Tuning the band gap of HfS2 (CdI2 type) through the biaxial strain in the (0001) plane

To find the biaxial strain in the (0001) plane that gives HfS2 (CdI2 type) a band gap of 0.851 eV (within 0.007 eV), I ran Quantum ESPRESSO with TPSS at several settings. The structures were relaxed first, with PBE+D3(BJ). These calculations used them as they were. Keep in mind that the settings are limited to -0.8, 0, +0.8 and +1.6 %.

The starting point was 0 %, which gave 0.908 eV. That is too high. One run doesn't tell which way to go, so I ran a second one at -0.8 %. It gave 0.855 eV. This lies within the tolerance of the target. The search took two runs.